A target bulk modulus among crystals of space group Pm-3m

The search covers 12 crystals of space group Pm-3m. The goal is a bulk modulus within 10 GPa of 41 GPa, computed with SevenNet-0 in SevenNet for one candidate after another. From earlier calculations, the candidates have the following mean nearest-neighbour distances:

| candidate | mean nearest-neighbour distance (Å) |
|---|---|
| V4N | 2.101 |
| Mg3CdN | 2.389 |
| Ga3InN4 | 2.218 |
| Ta4N | 2.336 |
| Pb4Se3S | 3.084 |
| Sr3PbF8 | 2.544 |
| Nb4N | 2.349 |
| ZnSn3Te4 | 3.124 |
| Nb3VC4 | 2.221 |
| YGa3N4 | 2.252 |
| Fe3PdN | 2.091 |
| Ta3VC4 | 2.213 |

Among crystals of space group Pm-3m, a larger mean nearest-neighbour distance has mostly gone with a lower bulk modulus in earlier results, and the search uses this.

The first calculation, for Nb3VC4, gives a bulk modulus of 321 GPa. This is too high, so the next candidate has a larger mean nearest-neighbour distance: Pb4Se3S, at 3.084 Å. It gives 44 GPa. This crystal is the one that was looked for, so the search ends after two runs.